# A target density among crystals of space group C2/m that contain nickel

Among 12 crystals of space group C2/m that contain nickel, we look for one with a density of 4.19 g/cm³ within 0.30 g/cm³, calculating the density with PET-OMat-S in UPET for one candidate at a time. For all candidates, the mean atomic mass is known in advance, as the following table shows.

```
candidate   mean atomic mass (u)
Zn2Ni3Pt                    83.7
Al3Ni2Cu3                   48.6
Al5Fe2Ni3                   42.3
Fe5Ni                       56.3
Li4NiPdAs4                  49.3
Na4NiPdAs4                  55.7
CoNi2Cu                     60.0
Al3Ni                       34.9
K4NiPdAs4                   62.1
Ni3Cu5Pt2                   88.4
Ni7RuSi4                    52.0
Ni2WMo2                     98.6
```

Earlier results for crystals of space group C2/m that contain nickel show that those with a higher mean atomic mass mostly have a higher density. This guides the choice of candidates.

The search starts at Ni3Cu5Pt2, whose density is 11.94 g/cm³. Since the result is too high, the next candidate has a lower mean atomic mass. We choose Al5Fe2Ni3 (42.3 u) and obtain 5.91 g/cm³. The result is too high. A lower mean atomic mass points to Al3Ni, with 34.9 u, and the calculation gives 4.10 g/cm³. This crystal meets the target of 4.19 g/cm³, and the search stops.